**Finding the strain along [0001] under uniaxial stress at which FeRuBi2O6 (R3) reaches a target uniaxial stress**

In this protocol the strain along [0001] under uniaxial stress is varied until the uniaxial stress of FeRuBi2O6 (R3), calculated with PBE in Quantum ESPRESSO, matches 1.36 GPa within 0.20 GPa. Only the settings -3, -1.5, +1.5 and +3 % are admissible in the runs, which means that the search proceeds over these values alone.

We begin at +1.5 %, where the calculation yields 0.92 GPa. As the current result is too low and more stretching needs more tensile stress, the search continues on the side this indicates, with +3 %. That run gives 1.89 GPa. The target of 1.36 GPa is bracketed by the results for +1.5 % and +3 %, two neighbouring settings, but both remain outside the tolerance. Of the two, +1.5 % comes closest with 0.92 GPa. Linear interpolation suggests that the target would be met at about +2.2 %.